# Searching crystals of two elements for a target Debye temperature

The task is to find, among 10 crystals of two elements, a crystal whose Debye temperature is 195.93 K within 20.00 K. Calculations with rVV10 in VASP treat one candidate after another.

Earlier calculations give the mean nearest-neighbour distance of each candidate:

| candidate | mean nearest-neighbour distance (Å) |
|---|---|
| ThN (rock salt) | 2.612 |
| GeTe (R3m) | 2.880 |
| LaN (rock salt) | 2.671 |
| ZrC (rock salt) | 2.371 |
| GeSe (rock salt) | 2.872 |
| VC (rock salt) | 2.093 |
| HfC (rock salt) | 2.339 |
| La3In (Cu3Au type) | 3.616 |
| SnO2 (I4_1/amd) | 2.092 |
| TaC (rock salt) | 2.256 |

Previous work on crystals of two elements shows that their mean nearest-neighbour distances and Debye temperatures mostly move in opposite directions, which guides the selection. First comes ThN, whose Debye temperature is 349.43 K. The result is above the target. We turn to GeTe, whose mean nearest-neighbour distance is larger at 2.880 Å, and obtain 207.62 K. Its value matches the target of 195.93 K within the tolerance, so this is the crystal the search looked for.